Here the goal is a density of 9.16 g/cm³ for HfSiS (P4/nmm), to within 0.06 g/cm³, by adjusting the share of Si replaced by Ge. I did the calculations with LDA in GPAW 26.7.0. My runs are limited to 0, 25, 50, 75 and 100 %, with nothing in between.

At 50 % the first calculation gives 8.92 g/cm³.
That is too low, and one run doesn't tell me which way to go, so I made a second run at 75 %. It gives 9.20 g/cm³.
Since this is within the tolerance, I ended the search here.
For exactly 9.16 g/cm³, interpolation between the runs gives about 71.4 %.